A screen of crystals of four elements for a chosen elastic constant C11

We search 11 crystals of four elements for one with an elastic constant C11 of 42 GPa, within 6 GPa, computing candidates one by one with optB88-vdW in SIESTA 5.4.2.

For each candidate, the mean nearest-neighbour distance from earlier calculations is as follows.

<table>
<tr><th>candidate</th><th>mean nearest-neighbour distance (Å)</th></tr>
<tr><td>GaInSbP (R3m)</td><td>2.53</td></tr>
<tr><td>InBSbP (R3m)</td><td>2.23</td></tr>
<tr><td>Cs2AgBiBr6 (Fm-3m)</td><td>3.07</td></tr>
<tr><td>Cs2InAgBr6 (Fm-3m)</td><td>2.99</td></tr>
<tr><td>CdPbPF (P4/nmm)</td><td>2.66</td></tr>
<tr><td>Zn6Te2Se3S (P3m1)</td><td>2.47</td></tr>
<tr><td>Mg4SiPbO8 (F-43m)</td><td>1.92</td></tr>
<tr><td>Ba2ZrPbO6 (Fm-3m)</td><td>2.29</td></tr>
<tr><td>Li5AgSO2 (P4/mmm)</td><td>2.05</td></tr>
<tr><td>ZnBeTeSe (P3m1)</td><td>2.36</td></tr>
<tr><td>Ga3InSe2S2 (P3m1)</td><td>2.50</td></tr>
</table>

The choice is guided by earlier results for crystals of four elements: where the mean nearest-neighbour distance is larger, the elastic constant C11 is mostly lower.

A first run on ZnBeTeSe yields 98 GPa. With the result too high, we turn to GaInSbP, which has a larger mean nearest-neighbour distance (2.53 Å). Result: 96 GPa. The value lies above the target. Next is Cs2InAgBr6, whose mean nearest-neighbour distance of 2.99 Å is larger, and it gives 42 GPa. Here the search ends, since this is the crystal that was looked for.